Among 8 films that contain mercury, one with an ionisation energy of 6.08 eV (tolerance 0.03 eV) is wanted. Candidates are calculated singly with HSE06 in VASP. The geometries used here were relaxed with PBEsol in a separate step.

Known values of band gap from earlier calculations are collected here for all candidates.

```
candidate	crystal structure	film	band gap (eV)
Zn3Hg2SeS4(010)	Imm2	7.9 Å	1.9
Zn3CdHgS5(11-20)	R3m	3.9 Å	3.2
HgS(11-20)	wurtzite	8.3 Å	1.8
ZnHgSe2(10-10)	P6_3mc	3.6 Å	1.9
CdHgTeSe(11-20)	R3m	6.7 Å	1.7
HgCdTe2(11-20)	R3m	6.9 Å	1.7
Hg2TeSe(110)	–	9 Å, Te at the surface	1.2
ZnCdHgSe3(11-20)	P3m1	6.3 Å	2.2
```

Previous results for films that contain mercury show band gap and ionisation energy rising together in most cases, with a larger band gap usually paired with a higher ionisation energy. This guides the selection.

The first candidate is Zn3Hg2SeS4(010), with an ionisation energy of 5.85 eV. Since the value is too low, we choose ZnCdHgSe3(11-20), whose band gap is larger at 2.2 eV. The result is 6.10 eV. With this result, the sought crystal is found and the search is complete.